Among 11 crystals of two elements, the one with a Young's modulus of 108 GPa, within 6 GPa, is sought. The Young's modulus is calculated with PBEsol in VASP for one candidate at a time. The following table lists the volume per atom of every candidate, as known from earlier calculations.

```
candidate           volume per atom (Å³)
MnPt (R-3m)                       14.438
La2O3 (R-3)                       18.406
Ni3Cu (Cu3Au type)                10.589
BaGa2 (P6/mmm)                    27.999
SiSn2 (I4_1/amd)                  22.911
RhBi (NiAs type)                  20.640
SnO2 (fluorite)                   10.988
Ta2Ni (I4/mcm)                    15.209
Si11Sn (P-4m2)                    21.090
HfW2 (cubic Laves)                17.875
ZrSb (rock salt)                  24.131
```

Among crystals of two elements, earlier results show that the Young's modulus is mostly lower where the volume per atom is larger. The candidates are chosen with this in mind.

For Ni3Cu, the first candidate, the calculated Young's modulus is 238 GPa. A larger volume per atom is sought in the next candidate because the last result lies above the target. This leads to Si11Sn, with 21.090 Å³, which gives 138 GPa. A linear estimate from the last two results places the target near a volume per atom of 24.240 Å³. The closest remaining candidate is ZrSb, at 24.131 Å³, which yields 108 GPa. This is within the tolerance around the target of 108 GPa, so this crystal is the one sought. The search is ended after three runs.